### Finding the thickness of a film with (110) faces that gives MgO (zinc blende) a chosen mean nearest-neighbour distance

For MgO (zinc blende), which thickness of a film with (110) faces gives a mean nearest-neighbour distance of 1.957 Å, within 0.001 Å? We answer this with calculations in LAMMPS 22 Jul 2025, using rigid-ion Morse. A run may be requested at 6.4, 8, 9.6 and 11.2 Å, but not at any other setting.

At 9.6 Å, the starting point, the result is 1.951 Å.
This is below the target. With only one result, the direction is not yet known, so a second run at 6.4 Å is needed. It yields 1.933 Å.
The last step went the wrong way, so the next run is at 11.2 Å, on the other side. It gives 1.957 Å.
This is within the tolerance of the target, and the search is complete.